Candidates: 10 crystals that contain antimony. The density of each is calculated in turn with PBE in VASP until one reaches 3.6 g/cm³ within 0.1 g/cm³.

Known mean atomic mass for all candidates:

```
candidate    structure  mean atomic mass (u)
KCaHfSbO6         Imm2                    48
SbSe4            Pm-3m                    88
VSb3        Cu3Au type                   104
Sb2P3H           P-3m1                    56
Ge2Sb             Pnnm                    89
GeSbTe3            R3m                   115
Na4TmSb          F-43m                    64
ReSb         NiAs type                   154
Zn2Sb      cubic Laves                    84
SbAs               R3m                    98
```

The choice of candidate follows a trend seen in earlier results for crystals that contain antimony. There, a higher mean atomic mass mostly comes with a higher density. The first candidate is Ge2Sb, with a density of 5.6 g/cm³. The result is above the target, so the next candidate has a lower mean atomic mass: Na4TmSb, at 64 u. It gives 3.6 g/cm³. This crystal satisfies the requirement, so no further candidates are checked. Total: two runs.